Volume per atom of Al2O3 (R-3c) as a function of biaxial strain in the (0001) plane

Target: a volume per atom of 8.79 Å³ ± 0.02 Å³ for Al2O3 (R-3c). Setting varied: biaxial strain in the (0001) plane. Method: PBEsol in Quantum ESPRESSO 7.5. Runs are available only at -0.8, 0, +0.8 and +1.6 %.

A first calculation at -0.8 % yields 8.49 Å³. The result so far is too low. Since stretching a crystal usually gives it more volume, the next run uses 0 %, which gives 8.59 Å³. From the last two runs, a straight line places the target at roughly +1.60 %, so the nearest available setting, +1.6 %, is run next and gives 8.80 Å³. This is within the tolerance, and the search ends.